**Finding a match for a specified refractive index among crystals that contain gallium**

We searched among 9 crystals that contain gallium for one with a refractive index of 2.1, within 0.1, calculating the refractive index with r2SCAN in the unnamed code for one candidate at a time. Earlier calculations provide the minimum direct gap for each candidate, and these values are collected in the following table.

| candidate | structure | minimum direct gap (eV) |
|---|---|---|
| GaN | wurtzite | 2.351 |
| Sc2AlGaN4 | I-4 | 3.327 |
| Ga2AsP | Cm | 1.603 |
| ScZnGaO4 | R3m | 2.938 |
| ZnAlGaO4 | R3m | 2.525 |
| InGaZnO4 | R3m | 1.766 |
| GaP | wurtzite | 1.740 |
| Li3AlGa2O6 | Cm | 1.768 |
| Ga4AsP3 | R3m | 1.670 |

Earlier results for crystals that contain gallium show that those with a larger minimum direct gap mostly have a lower refractive index, and this trend guided the choice among the candidates.

We began with GaP, for which the calculation yields 3.0. As the value lies above the target, the search continued with ScZnGaO4, which has a larger minimum direct gap of 2.938 eV and gives 2.0. This candidate is accordingly the crystal in question, which brought the search to an end.